Here we search 13 crystals of three elements for one with a bulk modulus of 195.6 GPa, with a tolerance of 7.0 GPa. Each step is a MACE-MPA-0 calculation in MACE for a single candidate.

The table below lists the mean nearest-neighbour distance of each candidate, taken from earlier calculations.

| candidate | mean nearest-neighbour distance (Å) |
|---|---|
| TiPdSi (P-62m) | 2.524 |
| Hf3Ta5C8 (R-3m) | 2.252 |
| Ni3AuSn2 (P-3m1) | 2.625 |
| Sc3AlN4 (P-6m2) | 2.101 |
| AlCo4Ge3 (R3) | 2.371 |
| VGeO4 (Cmmm) | 1.927 |
| Li8SeS3 (Pm-3m) | 2.507 |
| FeNiRu2 (C2/m) | 2.592 |
| TiNiS2 (Imm2) | 2.307 |
| SrCa2Te3 (C2/m) | 3.221 |
| TaAlCo4 (F-43m) | 2.466 |
| LiInSi (half-Heusler) | 2.708 |
| La2Br3Cl3 (P-6) | 3.021 |

Among crystals of three elements, earlier results show that the bulk modulus is mostly lower when the mean nearest-neighbour distance is larger. This guides our choice of candidate. To begin, we take Sc3AlN4, which gives 163.6 GPa. We are below the target, so we go to VGeO4, whose mean nearest-neighbour distance of 1.927 Å is smaller. This gives 196.8 GPa. We are now close enough to the target of 195.6 GPa, and this crystal is the one we wanted.